# Minimum direct gap among crystals with the fluorite structure

Target: a minimum direct gap of 5.62 eV, within 0.20 eV. Candidates: 10 crystals with the fluorite structure. Method: HSE06@PBE in GPAW, one calculation at a time. The crystal structures were relaxed beforehand with a different method, PBEsol.

The mean atomic mass of each candidate is already known:

```
candidate  mean atomic mass (u)
SnF2                      52.24
HgF2                      79.53
SrBr2                     82.48
CaCl2                     36.99
BaCl2                     69.41
SrF2                      41.87
PbCl2                     92.70
SrCl2                     52.84
CdF2                      50.14
BeF2                      15.67
```

The choice rests on earlier results for crystals with the fluorite structure. In these, the minimum direct gap mostly falls as the mean atomic mass rises. BaCl2 is calculated first. It gives 6.96 eV. The last result is too high. So a crystal with a higher mean atomic mass is next: SrBr2, with 82.48 u. It gives 5.61 eV. This crystal matches the target 5.62 eV. The search stops after two runs.